## Searching crystals that contain selenium for a target longitudinal speed of sound

To find which of 11 crystals that contain selenium reaches a longitudinal speed of sound of 2.7 km/s within 0.2 km/s, the candidates are calculated in turn with PBEsol in VASP 6.6.1.

For all candidates, the mean atomic mass is available before the search begins. The values are as follows.

```
candidate    structure  mean atomic mass (u)
Y2Se3            P-3m1                 82.95
Ca3MgSe4         Pm-3m                 57.55
CdHg5Se6          P31m                132.43
Na2CdSnSe3S         Cm                 68.26
NbAg3Te3Se         R3m                109.79
Mg4Te3Se          Pmm2                 69.87
MgCdSe2           P3m1                 73.66
InTlSe2         I4/mcm                119.29
Ca3VSe4          Pm-3m                 60.88
Be5SeS4          I-4m2                 25.23
Be4Se3O          P-43m                 36.12
```

Among crystals that contain selenium, a higher mean atomic mass has mostly gone with a lower longitudinal speed of sound in earlier results. This trend guides the choice of candidates.

The search begins with Ca3MgSe4, which gives 5.1 km/s.

The result is above the target. The search therefore moves to a crystal with a higher mean atomic mass, InTlSe2 (119.29 u), which gives 2.6 km/s.

The search is complete after two runs, because this crystal matches the target within the tolerance.